Step by step: reaching a chosen lattice parameter c in In5SbP2N2 (R3m) by changing the pressure

Using r2SCAN in VASP, we calculate the lattice parameter c of In5SbP2N2 (R3m) at several settings of the pressure, looking for the one that gives 50.28 Å within 0.03 Å. Runs are available at 0, 1, 2, 3 and 4 GPa and at no other settings.

A first calculation at 0 GPa yields 50.51 Å. The result is too high, and pressure usually shortens the lattice parameters. Following that, we choose 1 GPa for the next run and obtain 50.34 Å. That was a step the right way but too small. Going on to 2 GPa gives 50.17 Å. This search does not succeed. The neighbouring settings 1 GPa and 2 GPa give results on either side of the target of 50.28 Å, but both are outside the tolerance. The closer result belongs to 1 GPa, at 50.34 Å. Joining the two results with a straight line, we would expect the target at about 1.4 GPa.

To close this part, the following table gathers all the runs in the order they were carried out.

```
pressure (GPa)  c (Å)
0               50.51
1               50.34
2               50.17
```